The target is a band gap of 1.655 eV for GaInO3 (R32), with a tolerance of 0.010 eV. The biaxial strain in the (10-10) plane is varied, and each setting is calculated with PBEsol in Quantum ESPRESSO. Only the values -1.5, 0, +1.5 and +3 % can be sampled in the calculations.

We start at 0 %. The result is 1.617 eV.

The value is too low. With one run, the direction is not yet known. A second run at +1.5 % gives 1.467 eV.

The last step went the wrong way. The next run is at −1.5 %, on the other side, and gives 1.681 eV.

The search stops here with no result within the tolerance. The neighbouring settings −1.5 % and 0 % bracket the target of 1.655 eV. The closer one is −1.5 %, at 1.681 eV. A linear estimate between them puts the target at about −0.9 %.